Target density among crystals that contain tin

Target: a density of 4.36 g/cm³ ± 0.07 g/cm³, sought among 11 crystals that contain tin. Each candidate is a separate GFN1-xTB calculation in tblite.

Each candidate's mean atomic mass, known in advance, is as follows.

```
candidate  structure  mean atomic mass (u)
Si3Sn           Pmma                 50.74
Si7Sn           Cmm2                 39.41
Si4Sn             Cm                 46.21
Si4SnC5         P3m1                 29.11
Si4Ge5Sn         I-4                 59.42
Si2Ge3Sn3       P3m1                 78.77
Ge7Sn5            R3                 91.83
Si5Sn7            Cm                 80.95
Si3Ge4Sn3        R3m                 73.09
Si4Ge3Sn          Pm                 56.12
Si5Ge5Sn2         Pm                 61.75
```

Earlier work on crystals that contain tin suggests that their mean atomic masses and densities mostly rise together, a higher mean atomic mass going with a higher density. That guided the selection here.

A first calculation for Si4Sn returns 3.25 g/cm³.

Too low. Moving to a higher mean atomic mass, the search takes Si3Ge4Sn3, at 73.09 u, which returns 4.66 g/cm³.

Draw a straight line through the last two results. It reaches the target near a mean atomic mass of 67.37 u. The closest remaining candidate is Si5Ge5Sn2 (61.75 u), and it gives 4.18 g/cm³.

The search ended without a match. On the results gathered and the rule that guided the search, the wanted crystal should have a mean atomic mass between 61.75 u and 73.09 u, but none of the untried candidates falls in that range. The closest result was that of Si5Ge5Sn2, at 4.18 g/cm³.